The search covers 10 films that contain phosphorus and stops at one whose ionisation energy is 5.243 eV, within 0.040 eV. Calculations use PBE+D3 in CP2K 2026.2, one candidate per run. These calculations start from structures relaxed with another method, PBE.

The table below collects the band gap of all candidates, as obtained in earlier calculations.

```
candidate	crystal structure	film	band gap (eV)
AgPS3(110)	C2/m	22.6 Å	1.38
Ga2AsP(11-20)	R3m	8.0 Å	1.20
Ga4SbAsP2(11-20)	R3m	10.2 Å	0.70
Al5Ga5In5As9P6(010)	–	10 Å, P at the surface	0.82
Al4AsP3(11-20)	R3m	7.9 Å	1.37
Ga2In3P5(100)	I-4m2	8.2 Å	1.30
Ga5SbAs2P2(11-20)	R3m	6.1 Å	0.37
In3Sb2P(11-20)	P3m1	6.8 Å	0.49
Mg2PBr(11-20)	R3m	12.7 Å	0.90
GaInSbP(11-20)	R3m	8.6 Å	0.86
```

The choice of candidate follows a trend from earlier results for films that contain phosphorus: where the band gap is larger, the ionisation energy is mostly higher as well.

Calculation of Al4AsP3(11-20) comes first and gives 5.803 eV.

The result is too high, so the next candidate has a smaller band gap: GaInSbP(11-20), with 0.86 eV. It gives 4.823 eV.

Linear estimate from the last two results: a band gap of about 1.08 eV. Nearest candidate left: Ga2AsP(11-20), with 1.20 eV, giving 5.196 eV.

The last two results define a straight line that meets the target at a band gap of about 1.24 eV. The nearest remaining candidate, Ga2In3P5(100) at 1.30 eV, yields 5.268 eV.

The result is close enough to the target, and the search stops at this crystal.